The task: find the pressure at which V (bcc) has a volume per atom of 12.2 Å³, give or take 0.1 Å³. Each trial is a PET-OMAD-S calculation run in UPET. For this exercise, a calculation can be done at 0, 5, 10 and 20 GPa, but not in between or beyond these values.

Run one is at 0 GPa and yields 12.9 Å³. The value so far is too high. Since pressure lowers the volume per atom, the next setting should be 5 GPa. It gives 12.6 Å³. Drawing a straight line through the last two points, we expect the target near 11.7 GPa. We run the closest setting, 10 GPa, and get 12.2 Å³. This meets the target of 12.2 Å³ within the tolerance, which took three runs in all.